At which pressure does the lattice parameter c of Zn2CdHgS4 (Cm) come to 6.820 Å, within a tolerance of 0.010 Å? Calculations with MACE-MPA-0, carried out in MACE 0.3.16, are used to answer this. Runs were possible at 0, 1.5, 3 and 6 GPa only, and the discussion below is confined to these settings.

The first calculation, at 0 GPa, gives 6.948 Å. At 3 GPa, the calculation gives 6.826 Å. This setting was selected because the preceding value was too high and because pressure usually shortens the lattice parameters. This lies within the tolerance, and the search therefore ends after two runs.